Question: which of 14 crystals of two elements has a volume per atom of 17.7 Å³, within 0.9 Å³? The volume per atom is calculated for one candidate at a time with PBE in the unnamed code.

Candidates with their known mean atomic mass:

| candidate | structure | mean atomic mass (u) |
|---|---|---|
| Ga2N | F-43m | 51 |
| ScAs2 | I-4m2 | 65 |
| AlNi | WC type | 43 |
| CoCl3 | ReO3 type | 41 |
| SiGe | CsCl type | 50 |
| CuP | P4/mmm | 47 |
| Ti2Si3 | R-3m | 36 |
| RbGe2 | R-3m | 77 |
| FeO2 | P6/mmm | 29 |
| Si2B3 | Cm | 18 |
| Si4Se | P-6m2 | 38 |
| Si7C | P-43m | 26 |
| Be3H | P-3 | 7 |
| RbBr | CsCl type | 83 |

The choice of candidate relies on earlier results for crystals of two elements, in which a higher mean atomic mass mostly came with a larger volume per atom.

For Be3H, calculated first, the result is 7.2 Å³. Being below the target, this result points to a crystal with a higher mean atomic mass. FeO2, whose mean atomic mass is 29 u, gives 9.2 Å³. Since the value is below the target, SiGe follows, with its higher mean atomic mass of 50 u. It gives 17.1 Å³. With 17.1 Å³, SiGe meets the target. Runs made: three runs.